Searching crystals of space group I-4m2 for a chosen minimum optical phonon frequency

Using PBEsol in VASP 6.6.1, we will calculate the minimum optical phonon frequency of 9 crystals of space group I-4m2 one by one until we find one at 130 cm⁻¹, allowing a deviation of 5 cm⁻¹. Since the bulk modulus of each candidate was calculated earlier, we can list it right away:

```
candidate,bulk modulus (GPa)
Zn2BeSeS2,79
B3SbAs2,127
Al3Sb2As,59
NbGaO4,179
Sc2AlN3,162
NbNiRuSi2,217
Zn2CdO3,131
ScAl2N3,179
BeCd2Te2S,53
```

Earlier results for crystals of space group I-4m2 show that those with a higher bulk modulus mostly have a higher minimum optical phonon frequency. We can use this to guide the choice.

First on the list is Zn2CdO3, which gives a minimum optical phonon frequency of 74 cm⁻¹. This is too low, so a crystal with a higher bulk modulus is taken next: NbGaO4, with 179 GPa. It gives 129 cm⁻¹. This crystal matches the target, which ends the search after two runs.